The task is to find, among 10 crystals of space group R3m, one whose volume per atom is 32.8 Å³ to within 0.6 Å³. Each candidate is calculated separately with optB88-vdW in CP2K 2026.2. Each candidate's mean atomic mass is already available, as the table shows.

| candidate | mean atomic mass (u) |
|---|---|
| AlGa4As5 | 68.05 |
| In2GeSnTe5 | 117.66 |
| Ge2BiSbS5 | 70.70 |
| WS2 | 82.65 |
| AlGa4Sb5 | 91.47 |
| AlGa4N5 | 37.59 |
| Al3In2Sb2As3 | 77.89 |
| Hf6GeSnC6 | 95.31 |
| AlGa4P5 | 46.07 |
| SiSn3 | 96.05 |

Earlier results for crystals of space group R3m show that those with a higher mean atomic mass mostly have a larger volume per atom. This guides the choice. We begin with AlGa4Sb5. Its volume per atom comes out as 30.5 Å³. Since the value is too low, we choose Hf6GeSnC6, whose mean atomic mass is higher, at 95.31 u. Its result is 17.3 Å³. For Hf6GeSnC6, the value went the wrong way, contrary to the rule of thumb. The mean atomic mass clearly does not decide everything, and we go on. Since the value is too low, we choose In2GeSnTe5, whose mean atomic mass is higher, at 117.66 u. Its result is 32.6 Å³. This crystal meets the target of 32.8 Å³ within the tolerance, so it is the one we wanted.